### Search for the biaxial strain in the (001) plane at which Ba2TiSnO6 (P4/mmm) reaches a target mean nearest-neighbour distance

This section describes a search for the biaxial strain in the (001) plane that brings the mean nearest-neighbour distance of Ba2TiSnO6 (P4/mmm) to 2.1897 Å, with a tolerance of 0.0010 Å. All runs use PET-OMat-S in UPET. Only the settings -2.25, -1.5, -0.75 and 0 % are available for runs.

Starting at 0 %, the first result is 2.1979 Å.

Because stretching a crystal usually moves its atoms apart and the current value is too high, -0.75 % is chosen for the next run. It yields 2.1895 Å.

The target is thereby met within the tolerance, so no further runs are made.

For a result of exactly 2.1897 Å, interpolation between the runs gives a setting of approximately -0.732 %.